At which biaxial strain in the (001) plane does the strain normal to the plane of MnIr3 (P6_3/mmc) reach −0.6 %, within 0.1 %? Calculations with PBEsol in VASP answer this. Runs could be performed at -2, -1, +1 and +2 % and at no other settings.

The first run, at +2 %, gives −1.2 %.

Here the value was too low, and a crystal that is stretched in a plane usually gets thinner across it. The next setting chosen on that basis was +1 %, giving −0.6 %. That result is within the tolerance, and no further runs were needed.